Here we search 10 crystals that contain tin for a density of states near the Fermi level of 0.20 states/eV per atom, to within 0.03 states/eV per atom. Each candidate is calculated in turn with WC, using GPAW 26.7.0. Before these calculations, the crystal structures were relaxed with PBE.

Here is the mean atomic mass of every candidate, which is known beforehand.

| candidate | structure | mean atomic mass (u) |
|---|---|---|
| Ni3Au2Sn2 | Cm | 115 |
| Si3SnPbC3 | P3m1 | 56 |
| In2Ag3Sn2 | C2/m | 113 |
| Cu3Sn | P6_3/mmc | 77 |
| AuPdSn2 | P-3m1 | 135 |
| SiSn | P3m1 | 73 |
| Zn5Sn | R32 | 74 |
| Hf2GeSn | P3m1 | 137 |
| In5Sn | R32 | 115 |
| Ta2GeSn | P3m1 | 138 |

In earlier results for crystals that contain tin, a higher density of states near the Fermi level mostly came with a higher mean atomic mass, so the mean atomic mass serves as a guide. The first candidate is Ni3Au2Sn2, with a density of states near the Fermi level of 0.66 states/eV per atom. The result is above the target. Moving to a lower mean atomic mass, we try Cu3Sn (77 u), which gives 0.26 states/eV per atom. A straight line through the last two results puts the target at a mean atomic mass of about 71 u. Of the crystals left, SiSn comes nearest, at 73 u, and gives 0.18 states/eV per atom. This crystal fits the target, and the search ends here.